Which of 12 crystals that contain magnesium has a band gap of 5.45 eV, within 0.10 eV? The band gap is calculated with PBE0@PBE in GPAW 26.7.0, one candidate at a time. The atomic positions and cell shapes come from a prior relaxation at the LDA level.

The candidates are listed below together with their mean atomic mass, which is known beforehand.

```json
[
  {"candidate": "CaMgSi2O6", "structure": "C2/c", "mean atomic mass (u)": 21.65},
  {"candidate": "MgGa2O4", "structure": "spinel", "mean atomic mass (u)": 32.54},
  {"candidate": "MgTe", "structure": "zinc blende", "mean atomic mass (u)": 75.95},
  {"candidate": "MgCdSn2O4", "structure": "P4mm", "mean atomic mass (u)": 54.77},
  {"candidate": "MgZn2CdO4", "structure": "P4mm", "mean atomic mass (u)": 41.43},
  {"candidate": "MgZn2S3", "structure": "Cc", "mean atomic mass (u)": 41.87},
  {"candidate": "MgPbS2", "structure": "R3m", "mean atomic mass (u)": 73.91},
  {"candidate": "MgZnO2", "structure": "R-3m", "mean atomic mass (u)": 30.42},
  {"candidate": "MgCdTe2", "structure": "P3m1", "mean atomic mass (u)": 97.98},
  {"candidate": "MgGe2O4", "structure": "Imma", "mean atomic mass (u)": 33.37},
  {"candidate": "Sr2MgWO6", "structure": "I4/m", "mean atomic mass (u)": 47.94},
  {"candidate": "Mg2SiGeN4", "structure": "Pc", "mean atomic mass (u)": 25.67}
]
```

For crystals that contain magnesium, earlier work suggests a general tendency: where the mean atomic mass is higher, the band gap is mostly smaller. The search makes use of this. Beginning with MgZn2CdO4, the band gap is found to be 2.48 eV. Too low, then. Moving to a lower mean atomic mass leads to Mg2SiGeN4 (25.67 u), for which the calculation returns 5.75 eV. Linear estimation gives a mean atomic mass of about 27.12 u for the target. Among the candidates left, MgZnO2 lies nearest at 30.42 u, and its result is 5.47 eV. This crystal is therefore the one sought, and the search ends here.